At which pressure does the volume per atom of SiC (R3m) reach 10.392 Å³, within 0.010 Å³? We answer this with non-SCC DFTB calculations in DFTB+. Calculations can be done at 0, 1.5, 3 and 6 GPa only, which sets the resolution of the answer.

Starting from 0 GPa, the calculation returns 10.540 Å³. The value so far is too high. Since pressure lowers the volume per atom, the next run moves to 1.5 GPa. It gives 10.463 Å³. A straight line through the last two runs reaches the target at about 2.9 GPa. The nearest available setting is 3 GPa, which gives 10.392 Å³. The result is close enough to 10.392 Å³, and no further runs are needed.